Finding the right pressure for a chosen change in volume per atom in Al4As3N (Amm2)

We look for the pressure that gives Al4As3N (Amm2) a change in volume per atom of -3.92 %, within 0.30 %. Each run is an r2SCAN calculation in VASP. Runs were possible at a fixed set of settings only. These were 2, 4, 6 and 8 GPa.

A first calculation at 6 GPa gives -5.90 %. This falls short of the target. A single run cannot show the trend, so we test 8 GPa. It gives -7.53 %. Draw a straight line through the last two points. It reaches the target near 3.6 GPa. At 4 GPa, the nearest option, the result is -4.12 %. This is close enough to the target of -3.92 %. The search stops after three runs.

Here are all the runs from this search, in the order they were carried out.

```
pressure (GPa)  change in volume (%)
6                              -5.90
8                              -7.53
4                              -4.12
```